### Tuning the pressure of Cu2ZnSnS4 (I-4) by biaxial strain in the plane normal to [001]

Calculations with r2SCAN in the unnamed code determine the biaxial strain in the plane normal to [001] at which the pressure of Cu2ZnSnS4 (I-4) comes to -0.57 GPa, within 0.04 GPa. Runs are available only at -1.12, +0.88, +1.23 and +4.26 %.

The run at +4.26 % comes first and gives -2.17 GPa. So far the value was too low. The next setting, +0.88 %, lies on the side indicated by the fact that stretching a crystal lowers the pressure in it. Its result was -0.50 GPa. The results at +0.88 % and +4.26 % bracket the target. At +1.23 %, between them, the value is -0.69 GPa. No available setting meets the target of -0.57 GPa. The results for the neighbouring settings +0.88 % and +1.23 % bracket it, but both lie outside the tolerance. +0.88 % comes closest, at -0.50 GPa. A straight line between the two results crosses the target near +1.01 %.